Goal: find which of 11 crystals that contain lanthanum has a bulk modulus of 53.8 GPa, within 5.0 GPa. Candidates are calculated one at a time with SevenNet-l3i5 in SevenNet. The table lists the mean nearest-neighbour distance of each candidate as obtained in earlier calculations.

| candidate | structure | mean nearest-neighbour distance (Å) |
|---|---|---|
| La2ZrPbO6 | R-3 | 2.2242 |
| LaScTiAlO6 | R3 | 2.0024 |
| La3TiO6 | P-62m | 2.1300 |
| La2YH6F3 | R-3m | 2.2529 |
| La4BiSb | Cmcm | 3.3467 |
| LaLuAl2O6 | P4/mmm | 2.0223 |
| La2MgGeO6 | P4/mmm | 2.0574 |
| La2AlRuO6 | R-3 | 2.0377 |
| LaB6 | Pm-3m | 1.8583 |
| LaYAl2O6 | P4/mmm | 2.0363 |
| La2TiZnO6 | Fm-3m | 2.1161 |

For crystals that contain lanthanum, earlier results link a larger mean nearest-neighbour distance mostly to a lower bulk modulus. The next candidate is chosen accordingly.

1. The first calculation, for La2YH6F3, gives 90.8 GPa.
2. This is too high, so next is a crystal with a larger mean nearest-neighbour distance: La4BiSb, with 3.3467 Å. It gives 50.9 GPa.

La4BiSb meets the target with 50.9 GPa, after two runs.